### Finding the biaxial strain in the (100) plane at which BaTiO3 (Amm2) reaches a given minimum direct gap

Calculations with PBE in Quantum ESPRESSO are used to find a biaxial strain in the (100) plane for BaTiO3 (Amm2). At that setting, the minimum direct gap should equal 2.848 eV within 0.050 eV. Calculations are available only at the following settings: -2.4, -1.2, 0, +1.2 and +2.4 %.

We begin at 0 %. The result is 2.929 eV. The value is too high, but one run gives no direction. A further run at −2.4 % is needed. It yields 2.464 eV.

The target lies between the results at −2.4 % and 0 %. The next run is therefore at −1.2 %, between the two. It gives 2.702 eV. No available setting meets the target. The results for −1.2 % and 0 % enclose 2.848 eV, yet both fall outside the tolerance. Of these, 0 % comes nearest, with 2.929 eV. Linear interpolation places the target at about −0.4 %.